For Al2Mo (P4/mmm), we search for the biaxial strain in the (001) plane at which the density equals 4.28 g/cm³ within 0.01 g/cm³. All runs use PBE in GPAW 26.7.0. Runs are possible at -1.5, -0.75, 0, +0.75 and +1.5 %, and at no other setting.

A first run at 0 % returns 4.33 g/cm³.

We know that stretching a crystal usually lowers its density. With the current value too high, this points to +1.5 %, which yields 4.23 g/cm³.

A linear estimate puts the target at about +0.75 %. The closest available setting is +0.75 %, which yields 4.28 g/cm³.

The result meets the target 4.28 g/cm³ within the tolerance, and we stop here after three runs.

Here are all the runs from the steps above, listed in the order in which they run.

```
strain (%)  density (g/cm³)
0                      4.33
1.5                    4.23
0.75                   4.28
```